Our goal is an electron affinity of 3.813 eV, within 0.060 eV, among 17 films with (010) faces that contain sulfur. We compute the electron affinity of one candidate after another with PBE in Quantum ESPRESSO 7.5. The next table collects the band gap for each candidate, as found in earlier calculations.

```
candidate         crystal structure                   film  band gap (eV)
BiSb3Te4S2(010)                  Cm                  4.2 Å          1.464
SnPb2S3(010)                 P2_1/m                  4.2 Å          1.597
Zn2Cd3Se3S2(010)                 Cm                  4.2 Å          2.137
Zn4CdTeS4(010)                  R3m                  6.0 Å          1.859
Si4SO7(010)                       –  9 Å, S at the surface          1.050
Au2S3(010)                     Fdd2                  7.2 Å          0.401
CuAsS(010)                     Pnma                  5.7 Å          0.931
Zn3HgS4(010)                     Cm                  3.9 Å          2.470
BiSbTe2S(010)                  C2/m                  4.2 Å          1.375
ZnHg2Se2S(010)                   Cm                  8.5 Å          0.925
Pb5TeS4(010)                   C2/m                  8.6 Å          1.305
Mg3Zn3Se5S(010)                  Cm                 12.3 Å          2.123
SnPbTeS(010)                     Cm                  8.8 Å          0.978
Zn4SeS3(010)                     Cm                  3.9 Å          2.710
Cd5HgS6(010)                     Cm                 12.6 Å          1.208
Li2ScBiS4(010)                 C2/m                  5.7 Å          0.776
Pb6Se5S(010)                   C2/m                 19.7 Å          0.354
```

Among films with (010) faces that contain sulfur, a larger band gap mostly goes with a smaller electron affinity, according to earlier results. This guides our next pick.

For Cd5HgS6(010), our first candidate, the electron affinity is 4.652 eV. That is too high, so we turn to a crystal with a larger band gap: Zn2Cd3Se3S2(010), with 2.137 eV. It gives 3.733 eV. A straight line through the last two results puts the target at a band gap of about 2.056 eV. Of the candidates left, Mg3Zn3Se5S(010) comes nearest (2.123 eV), and it gives 3.870 eV. This crystal meets the requirement, and we end the search.